# HfTi3Se8 (C2/m): setting the volume per atom with the biaxial strain in the (001) plane

Using PET-MAD-S 1.6 in UPET 0.3.1, we look for the biaxial strain in the (001) plane that brings the volume per atom of HfTi3Se8 (C2/m) to 23.272 Å³, with a tolerance of 0.030 Å³. The available settings are limited to -0.75, 0, +0.75 and +1.5 %.

Starting at 0 %, the result is 22.836 Å³. Our current value is too low, and stretching a crystal usually gives it more volume. The search therefore moves to +0.75 %, which gives 23.048 Å³. A linear estimate from the last two runs points to about +1.54 %. The nearest setting we can use is +1.5 %, and it gives 23.256 Å³. The result is close enough to the target, so we are done after three runs.